Here we're looking for the strain along [100] under uniaxial stress that gives MgSiN2 (Pna2_1) a volume per atom of 10.70 Å³, within 0.01 Å³. The calculations are done with PBEsol in VASP. We can only run it at 0, +1, +2 and +3 %, so those are the settings to pick from.

At 0 %, the result is 10.66 Å³.

The value so far is too low, and we know that stretching a crystal usually gives it more volume. That points us to +1 %, which gives 10.71 Å³. This is close enough to 10.70 Å³, within the tolerance, so the search is done after two runs.